We ask which of 10 crystals of space group Pm has a maximum zone-centre phonon frequency without LO shift of 328 cm⁻¹, within 6 cm⁻¹, and calculate the maximum zone-centre phonon frequency without LO shift one candidate at a time with SevenNet-0+D3(BJ) in SevenNet 0.13.0.

From earlier calculations, the volume per atom of each candidate is known:

| candidate | volume per atom (Å³) |
|---|---|
| Al8As3P5 | 21.17 |
| In8As3P5 | 26.36 |
| MgCd2HgTe4 | 34.45 |
| Ga3In5Se5S3 | 26.72 |
| Ga8As3P5 | 21.10 |
| ScBi2SbTe4Se2 | 30.00 |
| HfPtSe2S2 | 20.39 |
| Mo2TeSeS2 | 20.01 |
| GaIn3Se2S2 | 26.82 |
| ZnSnF6 | 13.11 |

Among crystals of space group Pm, a larger volume per atom mostly goes with a lower maximum zone-centre phonon frequency without LO shift, according to earlier results. The search uses this to pick the next candidate.

Al8As3P5 comes first and gives 414 cm⁻¹. Since the value lies above the target, we choose a larger volume per atom and calculate In8As3P5 (26.36 Å³), which gives 330 cm⁻¹. That matches the target of 328 cm⁻¹, and the search stops after two runs.